A search among point defects in crystals that contain selenium for a given change in volume per atom

A search was undertaken among 11 point defects in crystals that contain selenium for a change in volume per atom of 1.87 %, within 0.20 %. Candidates are treated individually, with PBE+D3(BJ) in GPAW 26.7.0.

The distance to the site's neighbours of each candidate is known from earlier calculations and is listed below.

```
candidate   crystal structure                                              defect  mean distance to neighbours (Å)
GaIn3TeSe3               P3m1                          Sb-doped, cell of 32 atoms                           2.6050
HfSeS                      Pm                                            12.5% As                           2.6792
SnSeS                    P3m1  11.1% P, +0.75% biaxial strain in the (0001) plane                           2.6005
Se                     P3_121                                            5.56% Cl                           2.6359
Ga3InSe2S2               P3m1                          Zn-doped, cell of 32 atoms                           2.3699
W3MoTe4Se4               Pmm2                          As-doped, cell of 24 atoms                           2.5378
Sn2SeS3                  P3m1    8.33% Br, −1% biaxial strain in the (0001) plane                           2.8515
W4Se5S3                  P3m1                          Ta-doped, cell of 36 atoms                           2.5554
TaMoSe2S2               P-6m2                          Sb-doped, cell of 24 atoms                           2.6839
ZrSn3Se8                P-3m1                                             4.17% I                           3.0437
ZrSeS                    P3m1                          As-doped, cell of 27 atoms                           2.6916
```

The choice among the candidates draws on earlier results for point defects in crystals that contain selenium, in which those with a larger distance to the site's neighbours mostly also have a larger change in volume per atom. The search started from As-doped W3MoTe4Se4, for which the calculated change in volume per atom is -2.22 %. Because the result is too low, a candidate with a larger distance to the site's neighbours followed, namely Sn2SeS3 with 8.33% Br with 2.8515 Å. The calculated value is 1.96 %. As this agrees with the target of 1.87 %, the crystal in question is the one sought, found after two runs.